## Determination of the share of Ga replaced by Al at which Ga2O3 (R-3c) attains a prescribed volume per atom

For Ga2O3 (R-3c), the share of Ga replaced by Al is sought at which the volume per atom amounts to 9.738 Å³, with a tolerance of 0.060 Å³. Calculations with PBEsol in VASP serve to find it. The settings open to calculation are restricted to 0, 25, 50, 75 and 100 %.

A first calculation is made at 25 %, giving 9.430 Å³. The result lies below the target, and one run does not indicate the direction of change. A second run is therefore made at 0 %, giving 9.735 Å³. The deviation from the target of 9.738 Å³ is within the tolerance, so the search stops here, after two runs in all.